The task is to find the pressure at which SrVO3 (cubic perovskite) has a volume per atom of 11.29 Å³, to within 0.01 Å³. Calculations with r2SCAN, run in the unnamed code, are used for this. The admissible settings are -2, -1, 0, 0.3, 0.7, 1.5, 3, 5, 7, 7.5 and 10 GPa, and no values between them are computed.

The search starts at 5 GPa. The result there is 11.06 Å³. The current value is too low, and pressure lowers the volume per atom. Accordingly, 1.5 GPa is chosen next. It gives 11.25 Å³. From a linear estimate based on the last two runs, the target should be reached at roughly 0.76 GPa. The nearest available setting is 0.7 GPa, so the next run is made there. It gives 11.29 Å³. The target is reached within the tolerance after three runs, and the search ends here.